This part of the work searches over biaxial strain in its plane for ZnCdCl4 (single layer) until its ionisation energy matches 8.06 eV to within 0.01 eV, using LDA calculations in CP2K 2026.2. Only 0, +1.2, +2.4 and +3.6 % are open to us as settings for the runs.

First up is the run at +3.6 %, which gives 8.09 eV. A value that is too high from the very end of the range narrows things down to one side. Our next run therefore used +1.2 %, and it returned 8.01 eV. A straight line through the last two runs reaches the target at about +2.7 %. The nearest setting we can use is +2.4 %, which gives 8.05 eV. That result falls inside the tolerance, which completes the search.